**Which pressure gives SiGeO4 (P2_1) the wanted lattice parameter b**

For SiGeO4 (P2_1), we vary the pressure and calculate the lattice parameter b with PBEsol in VASP until it meets 4.49 Å, within 0.03 Å. For this question, the workflow performs runs at 0, 3, 6 and 12 GPa and at no intermediate setting.

A first run at 0 GPa returns 5.04 Å. The value so far is too high. Since pressure usually shortens the lattice parameters, the search moves to 6 GPa, which gives 4.67 Å. The last step moved in the right direction but not far enough, so the next run goes further, to 12 GPa. It gives 4.48 Å. The run at 12 GPa gives 4.48 Å, which meets the target of 4.49 Å. The search takes three runs.